## Finding the biaxial strain in the (0001) plane that gives Ti4Al2CN (P-3m1) a wanted density

Here we search for the biaxial strain in the (0001) plane that gives Ti4Al2CN (P-3m1) a density of 4.09 g/cm³, within 0.01 g/cm³, using PBE in GPAW 26.7.0. The choice is limited to 0, +0.75, +1.5 and +2.25 %, the only settings at which runs can be made.

At 0 %, the first result is 4.13 g/cm³. Because stretching a crystal usually lowers its density, a value that is too high points to +1.5 %. That run gives 4.05 g/cm³. From the last two runs, a linear estimate puts the target at about +0.75 %. At +0.75 %, the nearest available setting, the result is 4.09 g/cm³. That is close enough to the target of 4.09 g/cm³, and we are done after three runs.